Suppose a maximum zone-centre phonon frequency without LO shift of 923.4 cm⁻¹ is required, within 6.0 cm⁻¹. Which of 11 crystals that contain molybdenum provides it? We calculate candidates one at a time, using VASP 6.6.1 with PBE. For each candidate, the volume per atom from earlier calculations is listed here.

```
candidate           volume per atom (Å³)
AlMo3 (Cu3Au type)                15.572
TiRu2Mo (P4/mmm)                  14.719
PtIrMo6 (Pm-3)                    15.636
BaMo2As2 (I4/mmm)                 22.427
Al2Mo (I4/mmm)                    15.441
LiNbMoO6 (R3)                     12.250
Nb3Mo (Fm-3m)                     17.367
WMoSi2Ge2 (P4mm)                  14.513
TaMo (Cmmm)                       16.903
ZrW2Mo (P2/m)                     17.165
W2Mo (P-3m1)                      16.055
```

For crystals that contain molybdenum, a larger volume per atom mostly goes with a lower maximum zone-centre phonon frequency without LO shift, as earlier results show. We use this to choose.

Starting with BaMo2As2, the calculation gives a maximum zone-centre phonon frequency without LO shift of 281.4 cm⁻¹. As the value falls short of the target, the next candidate should have a smaller volume per atom. This is TiRu2Mo, at 14.719 Å³, which gives 276.1 cm⁻¹. The value for TiRu2Mo went the wrong way, which shows that volume per atom alone does not decide the outcome. We go on. To bring the value up, the next candidate has a smaller volume per atom: LiNbMoO6 (12.250 Å³). It returns 920.3 cm⁻¹. Since this crystal meets the target, the search is complete after three runs.